**Finding the pressure that gives SrWO4 (I4_1/a) a chosen volume per atom**

Problem: find the pressure for which the calculated volume per atom of SrWO4 (I4_1/a) lies within 0.1 Å³ of 14.4 Å³. Method: rev-vdW-DF2, in CP2K 2026.2. Only the following settings are available for runs: 0, 2.5, 5, 7.5 and 10 GPa.

The first run, at 0 GPa, gives 14.9 Å³.

The value so far is too high. Since pressure lowers the volume per atom, the next setting should be 2.5 GPa. The run at 2.5 GPa gives 14.4 Å³. Since this is within the tolerance, the search is finished after two runs.